This search looked for a crystal among 11 crystals of space group Pm-3m whose formation energy was -2.6350 eV/atom to within 0.0700 eV/atom. Each candidate was calculated separately with PBE+D3 in CP2K. For each candidate, volume per atom was available from earlier calculations and is shown here.

\begin{tabular}{lr}
\hline
candidate & volume per atom (Å³) \\
\hline
Sr3SnO & 27.36 \\
Li3ClO & 11.27 \\
Ca3MgO4 & 13.09 \\
CaMg3O4 & 10.97 \\
Sr3GeO & 26.09 \\
BaCd3O4 & 16.00 \\
Ca3PbO & 22.64 \\
RbNa3F4 & 16.47 \\
BaCa3O & 29.92 \\
Te3Se5 & 26.09 \\
Li3BrO & 12.13 \\
\hline
\end{tabular}

The choice was guided by earlier results for crystals of space group Pm-3m: in most of them, a larger volume per atom came with a higher formation energy.

Starting with Li3BrO, the result was -1.8793 eV/atom. To bring the value down toward the target, CaMg3O4 was taken next for its smaller volume per atom of 10.97 Å³. The result was -2.6618 eV/atom. This crystal was accepted as the one sought, which ended the search.